My question here is which of 10 crystals that contain cobalt reaches a density of 7.87 g/cm³, with a tolerance of 0.30 g/cm³. I answered it by calculating candidates one after another with PET-OMAD-S in UPET 0.3.1. The following table shows the mean atomic mass for each candidate, known in advance.

```json
[
  {"candidate": "Al4CoOs3", "structure": "Im-3m", "mean atomic mass (u)": 92.19},
  {"candidate": "TaCo2Ir", "structure": "P4/mmm", "mean atomic mass (u)": 122.76},
  {"candidate": "AlCo", "structure": "P2_13", "mean atomic mass (u)": 42.96},
  {"candidate": "CoNi2PtSi4", "structure": "Pm", "mean atomic mass (u)": 60.47},
  {"candidate": "TiCoAuMo", "structure": "P4mm", "mean atomic mass (u)": 99.93},
  {"candidate": "Hf2CoNi3Si4", "structure": "Cm", "mean atomic mass (u)": 70.43},
  {"candidate": "CoHgPd2O4", "structure": "C2/m", "mean atomic mass (u)": 67.04},
  {"candidate": "Co2NiRuSi8", "structure": "R3m", "mean atomic mass (u)": 41.86},
  {"candidate": "Co9S8", "structure": "Fm-3m", "mean atomic mass (u)": 46.29},
  {"candidate": "Ta2NbCo12W", "structure": "I4/mmm", "mean atomic mass (u)": 84.12}
]
```

For crystals that contain cobalt, previous results indicate that the density is mostly higher when the mean atomic mass is higher. This tells me which candidate to take next.

1. The first candidate is Co9S8, with a density of 5.85 g/cm³.
2. The result is below the target. Moving to a higher mean atomic mass, I took CoNi2PtSi4, at 60.47 u, which gives 8.05 g/cm³.

This crystal is the one sought, and two runs were enough to find it.